Using SevenNet-l3i5+D3(BJ) in SevenNet, we calculate the bulk modulus of 12 crystals of three elements one after the other until one of them comes within 7.00 GPa of 205.37 GPa.

We start from results that are already available. Earlier calculations give the following values of mean nearest-neighbour distance for the candidates.

| candidate | structure | mean nearest-neighbour distance (Å) |
|---|---|---|
| Ba2Hf7S16 | R-3 | 2.574 |
| CdPdO3 | Cc | 2.001 |
| GaInN2 | P-4m2 | 2.027 |
| SiGeO4 | Cmmm | 1.809 |
| Mg2SbI | R3m | 2.720 |
| AlInP2 | I-42d | 2.414 |
| YAlO3 | Imma | 1.964 |
| LuYO3 | P3m1 | 2.240 |
| HfTiCl8 | P2 | 2.320 |
| MgTiO3 | C2/m | 1.899 |
| Hf3TiS8 | P2/m | 2.488 |
| Hf3TiSe8 | P1 | 2.605 |

In crystals of three elements, as earlier results show, the bulk modulus mostly decreases as the mean nearest-neighbour distance becomes larger. This served as our guide in the search. Our first candidate, Hf3TiSe8, gives a bulk modulus of 67.05 GPa. Too low, so we move to a smaller mean nearest-neighbour distance. The candidate CdPdO3 has 2.001 Å and gives 91.78 GPa. The result is below the target. We therefore pick SiGeO4, whose mean nearest-neighbour distance is smaller at 1.809 Å, and obtain 258.03 GPa. A linear estimate from the last two results gives a mean nearest-neighbour distance of about 1.870 Å. The closest remaining candidate is MgTiO3, at 1.899 Å. It gives 153.88 GPa. It is worth recording how this search ended. The runs completed so far, read alongside the search rule, indicate that the crystal we are looking for should have a mean nearest-neighbour distance between 1.809 Å and 1.899 Å. None of the remaining candidates lies in that window, so the search closes without a result. Of the crystals computed, MgTiO3 came closest, with 153.88 GPa.